## Finding a crystal with a given longitudinal speed of sound among crystals that contain gallium

The task is to find, among 13 crystals that contain gallium, a crystal whose longitudinal speed of sound is 7.70 km/s. A deviation of 0.10 km/s is allowed. The calculations use PET-MAD-S 1.6+D3(BJ) in UPET, one crystal after another.

The table lists the known mean atomic mass of each candidate.

```
candidate	mean atomic mass (u)
AlGa2In3P6 (Cm)	58.06
Ga4SbAs3 (Amm2)	78.18
Al3Ga3WO12 (R3)	35.05
AlGaAg2Se4 (I-4)	78.54
Al3GaIn2N6 (P31m)	38.70
GaAlAs2 (P3m1)	61.64
AlGa3TlAs5 (R3m)	81.51
Ga3In2As4P (R3m)	76.95
AlGa3Bi2As2 (Cm)	100.49
Ga8P5N3 (I-4m2)	47.17
GaIn2As2P (P-4m2)	80.03
AlGa3In2P6 (C2)	54.30
Y3AlGa3InN8 (Pm)	45.61
```

Earlier results for crystals that contain gallium show that those with a higher mean atomic mass mostly have a lower longitudinal speed of sound. We use this to choose the next candidate.

Start with AlGa3In2P6. Its longitudinal speed of sound is 5.64 km/s.

The value falls short of the target. Next is Al3GaIn2N6, with a lower mean atomic mass, namely 38.70 u. The calculation gives 7.65 km/s.

This is the crystal sought. We found it after two runs.